Which of 12 crystals of space group Pm that contain arsenic comes to a shear modulus of 21.08 GPa, within 1.00 GPa? Calculations with MACE-MPA-0 in MACE, made one candidate at a time, answer this.

The volume per atom of each candidate is known from earlier calculations and is listed in the following table.

| candidate | volume per atom (Å³) |
|---|---|
| Fe6Ni2As3P | 12.22 |
| AlGa2SbAs2 | 25.49 |
| In6As4PN | 26.34 |
| Al6As4PN | 20.41 |
| Ga3In3Sb2As4 | 28.79 |
| Ta2Nb2AsP3 | 15.98 |
| Al4Ga4As5N3 | 18.11 |
| Ga7InAs8 | 24.47 |
| Ga5InAs3P3 | 23.17 |
| Ga7SbAs8 | 24.55 |
| Fe3Ir3AsP2 | 13.28 |
| Ga6As4PN | 20.97 |

Earlier results for crystals of space group Pm that contain arsenic show that those with a larger volume per atom mostly have a lower shear modulus, and I used this to guide the choice.

I began with In6As4PN, which gave 23.48 GPa. As the result was above the target, the next candidate needed a larger volume per atom. Ga3In3Sb2As4, with 28.79 Å³, gave 21.79 GPa. Its value matches the target of 21.08 GPa within the tolerance, so this is the crystal I was looking for.